The target is a degree of spin polarisation near the Fermi level of 81.4 % with a tolerance of 3.0 %, among 10 crystals that contain tungsten. Calculations use r2SCAN+rVV10 in VASP, one candidate at a time. All structures were taken from an earlier relaxation with PBEsol.

The mean atomic mass of each candidate is already known:

| candidate | structure | mean atomic mass (u) |
|---|---|---|
| CrWN2 | P-6m2 | 66.0 |
| CoW5 | Cmmm | 163.0 |
| Ba2CoWO6 | Fm-3m | 61.3 |
| RuWO5 | I4mm | 52.1 |
| TiNi2W | P4/mmm | 87.3 |
| TaCoW2 | F-43m | 151.9 |
| Ba2FeWO6 | Fm-3m | 61.0 |
| HfCoWSi2 | I-4m2 | 95.5 |
| MnWAsP | P3m1 | 86.2 |
| FeW3 | Fm-3m | 151.8 |

The choice follows a trend from earlier results for crystals that contain tungsten: where the mean atomic mass is higher, the degree of spin polarisation near the Fermi level is mostly lower.

Ba2CoWO6 is calculated first and gives 100.0 %. Since the value exceeds the target, we pick MnWAsP, with a higher mean atomic mass of 86.2 u. Its result is 13.3 %. By a linear estimate, the target corresponds to a mean atomic mass of about 66.6 u. The next candidate is CrWN2, nearest at 66.0 u, which gives 82.8 %. That matches the target of 81.4 %, and the search among the crystals stops here.